Search for a given formation energy among crystals that contain zinc

Among 13 crystals that contain zinc, one is sought whose formation energy equals -2.6218 eV/atom, to within 0.0600 eV/atom. Candidates are calculated one after another with SevenNet-0, using SevenNet. The volumes per atom of the candidates are known from previous calculations and are given below.

| candidate | volume per atom (Å³) |
|---|---|
| HfZnO3 (R-3) | 11.9 |
| MgZn5S6 (R3) | 20.7 |
| Zn5HgTe6 (Cm) | 30.6 |
| Zn5Te4Se (R3m) | 28.4 |
| MgZnO2 (P-4m2) | 12.4 |
| MgZnO2 (Pmn2_1) | 12.3 |
| ZnCdF4 (I4_1/amd) | 12.2 |
| MgZn2CdO4 (P-42m) | 13.5 |
| Zr4ZnGeC2 (P-6m2) | 17.1 |
| ZnCd3Se4 (P-43m) | 28.3 |
| MgZnGe2O4 (P3m1) | 14.1 |
| Zn5Se2S3 (R3m) | 21.6 |
| Zn3CdS4 (P3m1) | 21.6 |

The choice of candidates rests on earlier findings for crystals that contain zinc, according to which their volumes per atom and formation energies mostly increase together. The first calculation concerns Zn5Se2S3 and yields a formation energy of -0.7641 eV/atom. The value lies above the target. The next candidate is therefore HfZnO3, with a smaller volume per atom of 11.9 Å³, and its calculation yields -2.6338 eV/atom. The result matches the target of -2.6218 eV/atom, so this crystal is the one sought, found after two runs.